Using PET-OMAD-S in UPET, we look for the biaxial strain in the (001) plane that gives AgGaS2 (I-42d) a mean nearest-neighbour distance of 2.3376 Å, within 0.0006 Å. Only a discrete set of settings can be examined here, namely -1, 0, +1 and +2 %.

We begin at +2 % and obtain 2.3500 Å. The value so far is too high. Since stretching a crystal usually moves its atoms apart, the next setting lies on the side that corrects this, and it is 0 %. It gives 2.3421 Å. A straight line through the last two points meets the target at about -1.1 %. The nearest available setting, -1 %, yields 2.3377 Å. The target of 2.3376 Å is thus met within the tolerance, and the search ends.

The following table summarizes the runs just described, listed in the order in which they were made.

| strain (%) | mean nearest-neighbour distance (Å) |
|---|---|
| 2 | 2.3500 |
| 0 | 2.3421 |
| -1 | 2.3377 |